The question was at which pressure the maximum zone-centre phonon frequency without LO shift of MgO (P6_3/mmc) reached 604.1 cm⁻¹, within 5.0 cm⁻¹. We answered it with SevenNet-0 calculations in SevenNet 0.13.0. We could run the calculations at 0, 4, 8, 12 and 16 GPa and at no other settings.

The first run was at 8 GPa. It gave 554.4 cm⁻¹. That was too low. One run did not show which way to go, so we tried 4 GPa. It gave 528.4 cm⁻¹. Fitting a straight line to the last two points gave about 15.6 GPa. At 16 GPa, the nearest available setting, the value was 606.7 cm⁻¹. That fell within the tolerance. No further run was needed.